We searched 14 crystals of space group Fmm2 for an effective hole mass of 1.10 mₑ (within 0.03 mₑ). The effective hole mass of each candidate was computed in turn with PBEsol in VASP. For reference, the table below lists the band gap of each candidate, taken from earlier calculations.

\begin{tabular}{lr}
\hline
candidate & band gap (eV) \\
\hline
Ca12Bi2Sb3PO3 & 0.843 \\
AlIn3As2P2 & 0.591 \\
K2Zr2Au2PN3 & 0.423 \\
Al2Ga5InSb2P6 & 0.620 \\
Cs2AgAuBr5Cl & 0.424 \\
La3GeN3O2 & 1.938 \\
Rb2Hf2Au2PN3 & 0.684 \\
Al2In2Sb3As & 0.395 \\
Zr2HfSnSe2O6 & 1.270 \\
Al8Sb7As & 1.038 \\
Ga2In2SbP3 & 0.310 \\
Cs2Zr2Au2PN3 & 0.706 \\
Rb2Ti2Au2PN3 & 0.847 \\
Y3GeN3O2 & 2.269 \\
\hline
\end{tabular}

Earlier results for crystals of space group Fmm2 show that those with a larger band gap mostly have a larger effective hole mass, and we use this to guide the choice among them.

For Rb2Hf2Au2PN3, the first candidate, we obtain 0.39 mₑ.

This is too low, so we turn to a crystal with a larger band gap: La3GeN3O2, whose band gap is 1.938 eV. It gives 1.10 mₑ.

This is close enough to 1.10 mₑ to satisfy the tolerance, and we take this crystal as the result.